This entry determines, by calculations with PBEsol in the unnamed plane-wave code, the biaxial strain in the (11-20) plane that brings the volume per atom of In3Ni2 (P-3m1) to 17.53 Å³ within 0.03 Å³. The settings open to calculation are restricted to -1, 0, +1 and +2 %.

The first calculation, at 0 %, yields 17.32 Å³. The search has so far produced a value that is too low. Because stretching a crystal usually gives it more volume, it proceeds to +2 %, where the result is 17.71 Å³.

Linear estimation from the last two runs suggests +1.1 %. Taking the nearest available setting, +1 %, one obtains 17.52 Å³. This falls within the tolerance of the target, so the search ends.